The question is at which biaxial strain in the (001) plane the maximum atomic spin moment of MnCoNi6 (P4/mmm) reaches 3.133 μB, within 0.005 μB. Calculations with PBEsol in GPAW answer it. Runs can be carried out at -1.6, -0.8, 0, +0.8 and +1.6 % and at no other settings.

A first calculation at 0 % yields 3.113 μB.
The value so far is too low. The direction of change is not yet known. A run at +1.6 % is made to find it. It gives 3.157 μB.
A straight line through the two latest runs suggests about +0.73 %. The run is made at +0.8 %, the closest available setting. It gives 3.136 μB.
That meets the target of 3.133 μB. No further runs are needed.

The table below gives each run in turn. The sequence matches the order of the work.

| strain (%) | max. spin moment of an atom (μB) |
|---|---|
| 0 | 3.113 |
| 1.6 | 3.157 |
| 0.8 | 3.136 |